Locating a desired elastic constant C44 among crystals of three elements

Which of 12 crystals of three elements has an elastic constant C44 of 43.7 GPa, within 3.0 GPa? Candidates were calculated one after another with rigid-ion Morse in LAMMPS 22 Jul 2025.

As a starting point, the following table gives the volume per atom of each candidate from earlier calculations.

| candidate | structure | volume per atom (Å³) |
|---|---|---|
| SrTiO3 | P4/mbm | 12.1 |
| Mg4ZnO5 | I4/m | 9.4 |
| Mg4MnO5 | I4/mmm | 9.8 |
| Ca4ZnO5 | R-3m | 12.7 |
| MgCoO2 | P3m1 | 12.0 |
| Ca3Zn2O5 | R-3m | 11.7 |
| CaTiO3 | cubic perovskite | 11.4 |
| Mg2GeO4 | I-42d | 12.4 |
| Mg2GeO4 | P-3m1 | 11.4 |
| Sr4ZrO6 | R-3c | 16.3 |
| TiSiO4 | F-43m | 20.0 |
| SiGeO4 | P-42_1m | 8.9 |

Earlier results for crystals of three elements show that those with a larger volume per atom mostly have a lower elastic constant C44, and this trend guided the choice of candidates.

With Mg4ZnO5 as the first candidate, the elastic constant C44 is 108.5 GPa.

Being too high, the value calls for a larger volume per atom. For Sr4ZrO6, with 16.3 Å³, the result is 42.4 GPa.

No other candidates were needed, because this crystal meets the target of 43.7 GPa within the tolerance.